The target is a density of 6.404 g/cm³ for NbP (I4_1md), within 0.005 g/cm³. The corresponding strain along [110] under uniaxial stress is located by a sequence of r2SCAN calculations in VASP 6.6.1. The set of settings at which runs are possible is limited to -1.6, -0.8, 0, +0.8 and +1.6 %.

The initial run is made at 0 % and yields 6.457 g/cm³.
The current value is too high. It is known that stretching a crystal usually lowers its density. The search therefore moves to +1.6 %, which yields 6.402 g/cm³.
The target, 6.404 g/cm³, is thus reached within the tolerance after two runs.